At which strain along [1-100] under uniaxial stress does the minimum direct gap of MoS2 (P6_3/mmc) reach 1.80 eV, within 0.01 eV? Calculations with vdW-DF-cx in SIESTA 5.4.2 are used to find it. Only the settings -3, -2, -1 and 0 % are available for runs.

The search begins at -1 %, which gives 1.75 eV. Too low. To find the direction, a second run follows at -3 %, giving 1.82 eV. The last two results, joined by a straight line, reach the target at about -2.4 %. At -2 %, the nearest available setting, the result is 1.80 eV. That meets the target of 1.80 eV. Search complete.